For Al4SbAs3 (R3m), which biaxial strain in the (0001) plane brings the in-plane stress to 1.5 GPa, give or take 0.3 GPa? We find out by running PBE in Quantum ESPRESSO. Keep in mind that the runs are limited to -2, -1, +1 and +2 %.

The first run, at -2 %, gives -2.9 GPa. So far the result is too low. We know that more stretching needs more tensile stress. That points us to +1 %, and this run gives 1.3 GPa. This lands close enough to 1.5 GPa, and we stop.